The task is to tune the share of Zn replaced by Cd for MgZn5O6 (P31m) until its formation energy is −1.2926 eV/atom, give or take 0.0200 eV/atom. Each run is a PBEsol calculation in VASP. Only 0, 20, 60, 80 and 100 % can be used as settings.

We start at 0 %. The result is −1.6959 eV/atom. As the first run was made at an end of the range and fell short, there is just one direction left to explore. Trying 20 % gives −1.6114 eV/atom.

A straight line through the last two runs reaches the target at about 95 %. The nearest available setting is 100 %. It gives −1.3011 eV/atom. This is within the tolerance. The search ends after three runs.